Let me now determine at which strain along [111] under uniaxial stress the minimum direct gap of GaIn3P4 (P-43m) equals 0.729 eV to within 0.004 eV. I calculate it with PBEsol, running Quantum ESPRESSO 7.5. Keep in mind that the only settings I am able to compute are -3, -2, -1 and 0 %.

To start, I take −2 % and get 0.698 eV. That is too low, and a single run does not tell me which way to go, so I try 0 % next. This gives 0.751 eV. Drawing a straight line through the last two results, I expect the target near −0.8 %. I take the closest available setting, −1 %, and get 0.727 eV. This is near enough to 0.729 eV, and the search is finished.

Here I summarise all of the runs above, keeping the order in which I made them.

| strain (%) | minimum direct gap (eV) |
|---|---|
| −2 | 0.698 |
| 0 | 0.751 |
| −1 | 0.727 |